Candidates from crystals of space group Pm with a required longitudinal speed of sound

We look for a crystal among 9 crystals of space group Pm whose longitudinal speed of sound is 5.480 km/s, to within 0.080 km/s. Each candidate is calculated in turn with PET-MAD-S 1.6, using UPET 0.3.1. For each candidate, the mean nearest-neighbour distance is already known from previous calculations. The values are:

```
candidate    mean nearest-neighbour distance (Å)
ZrTa3Si4                                    2.50
Mg4TeSeS2                                   2.51
Cd3Sn2PbS6                                  2.72
V2W2Si5Ge3                                  2.56
In2AsP                                      2.58
Zn8Te3Se2S3                                 2.43
K6Au2Si3Ge5                                 2.79
Ge3Sn3N8                                    1.89
In4BiSbP2                                   2.66
```

For crystals of space group Pm, previous results indicate that the longitudinal speed of sound is mostly lower where the mean nearest-neighbour distance is larger. This trend is used to choose candidates. For In4BiSbP2, the first crystal calculated, the result is 3.769 km/s. Since the value is too low, the next candidate is Zn8Te3Se2S3, with a smaller mean nearest-neighbour distance of 2.43 Å. Its result is 4.367 km/s. This is too low, so a crystal with a smaller mean nearest-neighbour distance is next: Ge3Sn3N8, whose mean nearest-neighbour distance is 1.89 Å. It gives 5.520 km/s. The search is complete after three runs, with this crystal as the result.